Target: a volume per atom of 14.8 Å³ ± 0.5 Å³, among 8 crystals of space group I4/mmm that contain silicon. Each volume per atom is calculated individually with PBE in VASP 6.6.1.

The candidates and their known mean atomic masses are listed here.

| candidate | mean atomic mass (u) |
|---|---|
| SiGe3Sn2 | 80.57 |
| TaSi5B2 | 42.87 |
| Al2SiF2 | 24.01 |
| VSi2 | 35.70 |
| SiGe2 | 57.78 |
| TaSi3 | 66.30 |
| AlSi3 | 27.81 |
| CsSi4Sb2 | 69.82 |

Among crystals of space group I4/mmm that contain silicon, a higher mean atomic mass has mostly gone with a larger volume per atom in earlier results. The search uses this to pick candidates. We start with TaSi5B2. Its volume per atom comes out as 17.3 Å³. That is too high, so a crystal with a lower mean atomic mass comes next: AlSi3, with a mean atomic mass of 27.81 u. It gives 14.9 Å³. With this result, the sought crystal is found and the search is complete.